### Selecting a crystal by its effective hole mass from among crystals that contain tellurium

Which of 10 crystals that contain tellurium has an effective hole mass of 2.19 mₑ, within 0.03 mₑ? The effective hole mass is calculated for one candidate at a time, with r2SCAN+rVV10 in the unnamed code. Values of the minimum direct gap from earlier calculations are available for all candidates and are listed below.

| candidate | minimum direct gap (eV) |
|---|---|
| Sc2Ge2Te4Se (Cm) | 1.16 |
| MgZn4Te5 (I-4m2) | 1.96 |
| Te2C (rutile) | 1.61 |
| Zn2HgTe3 (P1) | 0.68 |
| In8TeSe6S (P3m1) | 0.68 |
| MgZn5Te3Se3 (P3m1) | 1.16 |
| Ca2AlAgTe4 (I-42m) | 2.21 |
| WMoTeS3 (P2_1/m) | 1.32 |
| SnBiSbTe4 (C2/m) | 0.54 |
| Mo2TeSeS2 (P3m1) | 1.21 |

Earlier results for crystals that contain tellurium show that those with a larger minimum direct gap mostly have a larger effective hole mass. This guides the choice of the next candidate. We begin with MgZn5Te3Se3, which gives 0.32 mₑ. This is too low, so a crystal with a larger minimum direct gap is chosen next: Ca2AlAgTe4, with a minimum direct gap of 2.21 eV. It gives 2.20 mₑ. Ca2AlAgTe4 meets the target with 2.20 mₑ.